Searching among films that contain aluminium for a chosen ionisation energy

The aim is to find which of 9 films that contain aluminium has an ionisation energy of 5.2 eV, within 0.1 eV. The ionisation energy is calculated for one candidate at a time, with optB88-vdW in SIESTA. Structural relaxation preceded these calculations and was done with PBE. The band gap of each candidate is known from earlier calculations. The following table lists these values.

```
candidate,crystal structure,film,band gap (eV)
Al2GaP3(010),Cc,11.7 Å,1.250
AlGaInP3(010),Imm2,4.0 Å,1.723
AlGa2SbAs2(11-20),P3m1,6.3 Å,0.397
ScAlGaN3(010),Imm2,6.6 Å,1.932
Al2Ga3P5(11-20),R3m,3.9 Å,2.084
AlGa2As2N(010),Imm2,3.8 Å,0.852
AlGa2As3(010),Imm2,12.2 Å,1.092
Al5Sb2P3(11-20),R3m,4.1 Å,1.958
AlCuO2(11-20),P6_3/mmc,4.3 Å,1.428
```

The choice of candidates rests on earlier results for films that contain aluminium. In these, the ionisation energy is mostly higher where the band gap is larger.

The search starts with Al2GaP3(010), which gives 5.6 eV. The result is above the target. The next candidate, AlGa2As2N(010), has a smaller band gap of 0.852 eV and gives 4.6 eV. Line through the last two results: band gap ≈ 1.091 eV. Nearest candidate left is AlGa2As3(010) at 1.092 eV. It gives 5.2 eV. This value is within the tolerance. The search thus ends after three runs with this crystal.